Among 14 crystals that contain tantalum, we search for a longitudinal speed of sound of 6.8 km/s, with a tolerance of 0.1 km/s. The longitudinal speed of sound is calculated for one candidate after another, with MACE-MPA-0 in MACE 0.3.16.

Below is the volume per atom of each candidate. These numbers are from earlier calculations.

```
candidate   structure  volume per atom (Å³)
Ta2VC3          P-3m1                  10.5
TaCrC2         P4/mmm                  10.0
Sr2LaTaP4        C2/m                  24.7
Li2TaNbO6        P4/m                  11.7
HfTaN          P4/nmm                  14.5
Hf2TaC2N        P-3m1                  11.7
TaRuO4           Cmmm                  11.6
Ta3GaRu2       P4/mmm                  16.4
NaLiTa2Se6       Cmmm                  24.0
ZrTa3WC5           Cm                  11.4
ZrTaSi2          Pmmm                  16.8
TaMnP2          P-3m1                  14.0
TaP4           P4/mmm                  16.8
Ta2Ga        P6_3/mmc                  17.0
```

I used a trend from earlier results for crystals that contain tantalum. In these, a larger volume per atom mostly comes with a lower longitudinal speed of sound.

We start with ZrTaSi2. The result is 5.2 km/s.

The result is below the target. The next candidate should have a smaller volume per atom. We choose TaCrC2, at 10.0 Å³. It gives 6.8 km/s.

This is within the tolerance. So this crystal is the one, found after two runs.